### The biaxial strain in the (001) plane required for a chosen density in Cs2AgBiBr6 (Fm-3m)

We wish to determine the biaxial strain in the (001) plane for which Cs2AgBiBr6 (Fm-3m) has a density of 4.969 g/cm³, allowing a tolerance of 0.010 g/cm³. Each trial is a calculation with SCAN, carried out in VASP. The admissible settings for a run are -1.2, 0, +1.2 and +2.4 %. No other values can be treated.

The first run, at 0 %, gives 4.901 g/cm³. Because stretching a crystal usually lowers its density, a result that is too low tells us on which side of the current setting to look. The next run uses -1.2 % and yields 4.971 g/cm³. The result therefore meets the target within the tolerance. In total, two runs were needed. Interpolated between the runs, the setting for exactly 4.969 g/cm³ is about -1.17 %.